Finding the strain along [1-100] under uniaxial stress that gives SiO2 (P3_221) a chosen volume per atom

The question here is at which strain along [1-100] under uniaxial stress the volume per atom of SiO2 (P3_221) reaches 12.564 Å³, to within 0.030 Å³. We answer it with non-SCC DFTB calculations in DFTB+ 25.1. The available settings are -3, -1.5, 0, +1.5 and +3 %. Any answer therefore has to be one of these values.

At 0 %, the starting point, the calculation yields 12.296 Å³. The result so far is too low. Since stretching a crystal usually gives it more volume, the next setting should lie on the side that corrects this, so we ran +3 %, which gave 12.576 Å³. This meets the target within the tolerance, and the search stops here. All together, two runs were made.